# Searching crystals of space group R3 for a given density of states near the Fermi level

The search covers 13 crystals of space group R3. Target: a density of states near the Fermi level of 0.531 states/eV per atom, within 0.020 states/eV per atom. Each candidate is calculated in turn, with r2SCAN in VASP 6.6.1. Before these calculations, each structure was relaxed with PBEsol.

The mean atomic mass of all candidates is already at hand:

```
candidate   mean atomic mass (u)
Fe3PdPt3                   122.7
LaInNi2O6                   46.7
ScFe2RuO6                   35.4
Ni3RuSi3Ge                  54.3
Co3NiSi4                    43.5
IrRu3Ge4                    98.2
Ti3InO6                     35.4
Co3PtSi4                    60.5
Li2IrMoO6                   39.8
Co3RuSi4                    48.8
TaWMoN3                     83.8
NbCr2AlSe6                  69.8
Co3PdSi4                    49.4
```

Earlier results cover crystals of space group R3. In these, the density of states near the Fermi level is mostly higher where the mean atomic mass is higher. The search uses this as a guide.

Ti3InO6 is calculated first. It gives 0.399 states/eV per atom. This undershoots. The search turns to Co3PtSi4, whose mean atomic mass is higher at 60.5 u. The result is 0.415 states/eV per atom. The result is too low. Next is TaWMoN3, with a higher mean atomic mass (83.8 u). It gives 0.468 states/eV per atom. The value lies below the target. A candidate with a higher mean atomic mass is needed. IrRu3Ge4, at 98.2 u, gives 0.650 states/eV per atom. The search is complete, with four runs made in total. It did not find the wanted crystal. Its mean atomic mass should be between 83.8 u and 98.2 u, judging by the results and the search rule. The untried candidates all lie outside that range. TaWMoN3's result of 0.468 states/eV per atom was the closest.